**Finding a target minimum direct gap among crystals that contain silicon**

One candidate at a time, the minimum direct gap of 12 crystals that contain silicon is calculated with SCAN in VASP until one comes to 1.4 eV, within 0.2 eV. Before these calculations, all structures were relaxed with r2SCAN. The table below lists the mean atomic mass already known for each candidate.

| candidate | structure | mean atomic mass (u) |
|---|---|---|
| ZrSi3Ge2N8 | Pm | 30.9 |
| SnSiO4 | P2 | 35.1 |
| Li2HgSiTe4 | I-42m | 94.1 |
| In4SiO8 | C2/m | 47.3 |
| Sc3Si2N3O4 | I-4m2 | 24.8 |
| Al2SiO5 | C2/c | 20.3 |
| Sc2Si2O7 | C2/m | 23.5 |
| MgSi2SnO6 | C2/c | 29.5 |
| HfSiO4 | I4_1/amd | 45.1 |
| HfSi5N8 | Pm | 30.8 |
| SiC | P3m1 | 20.0 |
| WSiGeO6 | P2 | 42.3 |

Among crystals that contain silicon, a higher mean atomic mass mostly goes with a smaller minimum direct gap, according to earlier results. The search uses this. Starting with Sc3Si2N3O4 gives a minimum direct gap of 2.6 eV. The value is above the target, so WSiGeO6 comes next. Its mean atomic mass, 42.3 u, is higher, and its result is 1.5 eV. This is the crystal sought, and the search ends.